We run Quantum ESPRESSO 7.5 with PBEsol on SiGeO4 (I-4) and change the share of O replaced by S until the formation energy lands on -2.30 eV/atom, within 0.09 eV/atom. Here the calculations cover 0, 25, 50, 75 and 100 % and no other settings.

Running first at 25 %, we get -1.79 eV/atom. We're above the target, but with a single run we can't tell which direction helps. So we run at 0 % and get -2.27 eV/atom. That falls inside the tolerance around the target, and we are done after two runs.